Calculations with HSE06@PBE in GPAW tell us at which biaxial strain in the (001) plane the band gap of Cs2CdPbCl6 (P4/mmm) equals 1.953 eV within 0.010 eV. We use crystal structures that PBEsol relaxed beforehand. Only the settings -0.5, 0, +0.5 and +1 % are available for a run, and the search stays within them.

At 0 %, the first calculation yields 1.914 eV.

The result lies below the target, and one run leaves the direction open. We therefore calculate at +0.5 % and find 1.986 eV. The search ends without a setting that fits. The results for the neighbours 0 % and +0.5 % enclose the target of 1.953 eV, but each misses it by more than the tolerance. The best available choice is +0.5 %, which gives 1.986 eV, while a straight line between the two points reaches 1.953 eV at about +0.27 %.